**Screening crystals that contain molybdenum for a wanted density**

Out of 11 crystals that contain molybdenum, which one has a density of 4.78 g/cm³, to within 0.30 g/cm³? I calculated the candidates one by one with rVV10 in VASP.

The table below lists the mean atomic mass of each candidate, which is known in advance.

```
candidate,structure,mean atomic mass (u)
NbMoTe4,P2_1/m,116.54
CuIrWMo,Pmm2,133.89
MoTeSe,P6_3mc,100.84
Mo2Te3Se,P3m1,108.95
WMo3O12,Pm,41.48
MoO3,P2_1/m,35.99
TaMo,Cmmm,138.45
Al2Mo,I4/mmm,49.97
WMoTe2Se2,P3m1,115.49
TiMoSe2S2,P3m1,60.98
Mo4Te7Se,P3m1,113.00
```

Earlier results show that, for crystals that contain molybdenum, those with a higher mean atomic mass mostly have a higher density. The choice of candidates follows this.

For the first calculation I took Mo4Te7Se. The result is 7.22 g/cm³.

This is too high. Going to a lower mean atomic mass leads to MoTeSe, at 100.84 u, which gives 7.02 g/cm³.

Since the result is too high, I moved to a crystal with a lower mean atomic mass, namely TiMoSe2S2 (60.98 u), which gives 4.94 g/cm³.

That is within tolerance, so this crystal is the answer to the search.